Finding the pressure at which Ba2NbBiO6 (P4/mmm) has the desired density

This search concerns Ba2NbBiO6 (P4/mmm): which pressure brings its density to 7.33 g/cm³, within 0.04 g/cm³? Each run is a calculation with PBE in GPAW 26.7.0. Runs can be carried out at the following settings only: 0, 4, 8, 12 and 16 GPa.

Starting at 0 GPa, the result is 6.91 g/cm³. The value obtained is too low. Physically, pressure raises the density. The search accordingly proceeds to 4 GPa, with a result of 7.13 g/cm³. From a straight line through the last two points, about 7.6 GPa is expected to meet the target. The nearest setting is 8 GPa, and it gives 7.33 g/cm³. Since this is within the tolerance, the search is closed, having taken three runs in total.